This section looks for the biaxial strain in the (0001) plane at which the strain normal to the plane of ZrSe2 (CdI2 type) comes to −0.3 % (to within 0.1 %). The calculations use PBE+D3(BJ) in VASP 6.6.1. The choice of settings is limited to -1.5, -0.75, +0.75 and +1.5 %, and no further values can be calculated.

A first calculation at +1.5 % yields −0.6 %. The current value is too low. It is known that a crystal that is stretched in a plane usually gets thinner across it, so the appropriate next step is −0.75 %, for which the value is 0.3 %. A linear estimate from the last two runs puts the target at roughly +0.75 %. We therefore run at +0.75 %, the closest available setting, and obtain −0.3 %. The value lies inside the tolerance, so the search finishes with three runs.